**Which of the films that contain magnesium reaches a target band gap**

The question is which of 12 films that contain magnesium has a band gap of 2.253 eV, within 0.100 eV. To answer it, the band gap is calculated with PBE in VASP, one candidate after the other.

Below, the mean nearest-neighbour distance of each candidate is given as found in earlier calculations.

```
candidate        crystal structure                     film  mean nearest-neighbour distance (Å)
MgZnO2(010)                 Pmc2_1                   17.0 Å                               1.9571
MgAl(11-20)                   R-3m                    9.2 Å                               2.8823
MgZn2O3(010)                  Imm2                    9.8 Å                               1.9461
Mg2SeS(11-20)                  R3m                   10.3 Å                               2.4643
MgCd(110)                        –   8 Å, Cd at the surface                               2.9796
SrMg(110)                CsCl type                   11.8 Å                               3.4938
MgScGaO4(11-20)                R3m                    8.3 Å                               1.9557
Mg2CdHgTe4(010)                 Cm                    7.0 Å                               2.7887
Mg2SO(110)                  P4/mmm                    4.9 Å                               2.2014
Mg2Zn(001)                    C2/c                    5.0 Å                               2.9381
MgS(001)                         –  10 Å, Mg at the surface                               2.5638
Mg3TeSeS(11-20)               P3m1                    8.6 Å                               2.5154
```

Earlier results indicate that, for films that contain magnesium, the band gap is mostly smaller where the mean nearest-neighbour distance is larger. The choice of candidates follows this pattern. The search begins with MgScGaO4(11-20). Its band gap is 3.038 eV. To bring the value down, the search moves to a larger mean nearest-neighbour distance. With 2.2014 Å, Mg2SO(110) is chosen, and it gives 3.029 eV. Since the value is too high, we turn to Mg3TeSeS(11-20), with a larger mean nearest-neighbour distance of 2.5154 Å. The result is 2.306 eV. This crystal is the one that was looked for, and the search ends here.